This section determines, by MACE-MPA-0+D3(BJ) calculations in MACE 0.3.16, the share of P replaced by Sb that brings the volume per atom of Al3In3As2P4 (Cm) to 23.49 Å³ with a tolerance of 0.30 Å³. Only the settings 0, 25, 50, 75 and 100 % are available for these runs.

The first run, at 100 %, gives 29.39 Å³. The first run was made at one end of the range of settings, and its value came out too high. Only settings on one side of it therefore remain, so 50 % was run next, giving 26.15 Å³. A straight line through the last two runs reaches the target at about 9 %. The nearest available setting is 0 %, which gives 23.69 Å³. This is within tolerance of the target, so the search ends here.

All runs discussed in this section are collected in the table below, in chronological order.

<table>
<tr><th>share replaced (%)</th><th>volume per atom (Å³)</th></tr>
<tr><td>100</td><td>29.39</td></tr>
<tr><td>50</td><td>26.15</td></tr>
<tr><td>0</td><td>23.69</td></tr>
</table>